The volume per atom of Co2W (cubic Laves) should come to 15.24 Å³, give or take 0.20 Å³. We vary the share of Co replaced by Ir and compute the volume per atom with PBEsol in VASP. We can only run the calculations at 0, 25, 50, 75 and 100 %.

At 75 %, the first run gives 14.31 Å³.

That is too low. We need a second point to see the trend and choose 25 %. The result is 12.55 Å³.

That moved away from the target. The next run is on the other side, at 100 %. It gives 15.23 Å³.

The run at 100 % gives 15.23 Å³, which meets the target of 15.24 Å³. In all, three runs were needed.